The question here is at which pressure the mean nearest-neighbour distance of Co3Pd2PtO6 (C2/m) reaches 1.9117 Å, within 0.0010 Å. I answered it with PBE calculations in VASP 6.6.1. Runs are possible only at the following settings: 0, 2.5, 5 and 10 GPa.

A first run is made at 0 GPa. It gives 1.9357 Å. So far the result is too high. Since pressure usually brings the atoms closer together, the next setting should be 2.5 GPa. The run with 2.5 GPa gives 1.9291 Å. Following a straight line through the last two points, the target lies near 9.1 GPa. The next run is therefore at 10 GPa. It gives 1.9116 Å. This value is close enough to 1.9117 Å. No further runs are needed.

The table below lists all runs described above, in the order they were made.

```
pressure (GPa),mean nearest-neighbour distance (Å)
0,1.9357
2.5,1.9291
10,1.9116
```